## Which of the crystals of space group Imm2 has the wanted band gap

The target is a band gap of 1.89 eV, within 0.10 eV. The candidates are 9 crystals of space group Imm2. They are calculated one after the other with PBEsol in CP2K 2026.2. Before these calculations, the structures had been relaxed with r2SCAN. The table lists the mean atomic mass of each candidate, which is already known:

```
candidate   mean atomic mass (u)
YScInN3                    48.45
LuYAl2O6                   41.38
Hf2SiGeO8                  48.81
Cu2SnTe3                  104.77
TiTa2W2C5                  83.75
LuYIn2O6                   58.95
TaNbCo2Ru2                 98.98
TiMo3N2                    60.62
LuYGa2O6                   49.93
```

For crystals of space group Imm2, mean atomic mass and band gap mostly move in opposite directions in earlier results. A higher mean atomic mass thus points to a smaller band gap. This rule is limited to crystals of space group Imm2. The first candidate is TiTa2W2C5. Its band gap comes out at 0.00 eV. Too low. Next comes LuYIn2O6, whose mean atomic mass is lower at 58.95 u. Its result is 1.87 eV. That is within the tolerance. The answer is LuYIn2O6, with 1.87 eV.